Using PBEsol in the unnamed plane-wave code, we calculate the maximum zone-centre phonon frequency without LO shift of 11 crystals of four elements one at a time until one reaches 734 cm⁻¹, within 20 cm⁻¹.

We begin from the volumes per atom obtained in earlier calculations, shown for each candidate in the table that follows.

| candidate | volume per atom (Å³) |
|---|---|
| Zr2HfAlN4 (I-4m2) | 11.1 |
| YSc3GaN5 (I4mm) | 11.6 |
| Al2In2P3N (Pmm2) | 19.8 |
| Ag2SnTe2Se (Cmc2_1) | 30.5 |
| SrNiAgAs2 (I-4m2) | 19.1 |
| Ga4SbAs2P (R3m) | 23.4 |
| Sc2Ag2TeSe3 (Fmm2) | 27.9 |
| Nb2WCN2 (Amm2) | 10.6 |
| TaWCN (Pmm2) | 10.5 |
| MgGaInSe4 (R3m) | 25.3 |
| Mg2SiGeSe6 (R3) | 21.6 |

Since earlier results for crystals of four elements show that a larger volume per atom mostly comes with a lower maximum zone-centre phonon frequency without LO shift, we choose the next candidate with this in mind.

The search starts with Sc2Ag2TeSe3, for which the result is 273 cm⁻¹. The value is too low. A smaller volume per atom should help, so we take YSc3GaN5, whose volume per atom is 11.6 Å³, and obtain 736 cm⁻¹. This crystal satisfies the target of 734 cm⁻¹, which ends the search.